A formation energy of −0.9908 eV/atom, within 0.0200 eV/atom, is to be found among 8 crystals of space group P3m1 that contain selenium. Calculations with MS2 in GPAW are carried out for one candidate at a time. Values of the mean atomic mass, known beforehand for every candidate, are collected in the following table.

| candidate | mean atomic mass (u) |
|---|---|
| MgCdSe2 | 73.7 |
| MgZnSe2 | 61.9 |
| MgBeSe2 | 47.8 |
| MgCd2SeS2 | 65.4 |
| Pb3TeSeS | 143.4 |
| Cd2HgSeS2 | 94.8 |
| Sn3TeSeS | 99.1 |
| Cd2TeSe | 107.8 |

Earlier results for crystals of space group P3m1 that contain selenium show that those with a higher mean atomic mass mostly have a higher formation energy. This is used to guide the choice of candidates. The search begins with MgBeSe2, and its formation energy is found to be −1.0355 eV/atom. Since the value falls short of the target, a candidate with a higher mean atomic mass is chosen, namely MgZnSe2 (61.9 u). The calculation yields −0.9927 eV/atom. This crystal is therefore the one that was sought, and the search ends.